At which strain along [11-20] under uniaxial stress does AlCo3 (P-3m1) reach a volume per atom of 11.551 Å³, within 0.007 Å³? We answer that by running EAM calculations in LAMMPS. The runs are limited to -3, -2, -1 and 0 %, with nothing in between.

At 0 %, the result is 11.580 Å³. So far the result is too high. The physics helps here: stretching a crystal usually gives it more volume. Following that, we pick −1 %, which comes out at 11.553 Å³. That lands inside the tolerance around the target of 11.551 Å³, so we stop.